A scan over the share of Ir replaced by Ag to reach a wanted maximum zone-centre vibration frequency for ScIr (CsCl type)

Our aim is a maximum zone-centre vibration frequency of 245 cm⁻¹ for ScIr (CsCl type), within 4 cm⁻¹. The setting to vary is the share of Ir replaced by Ag, and each run is a PET-OMAD-S calculation in UPET. Runs can be done at 0, 33.3, 66.7 and 100 %, but not at any setting in between or beyond.

A first calculation at 100 % yields 200 cm⁻¹. The first run used the setting at one end of the range, and its value came out too low. That leaves only settings on one side, so the next run uses 33.3 %. It gives 271 cm⁻¹.

From a straight line through the two latest results, the target should be reached at about 58 %. Running at 66.7 %, the nearest option, gives 243 cm⁻¹. That meets the target of 245 cm⁻¹. The search is complete after three runs.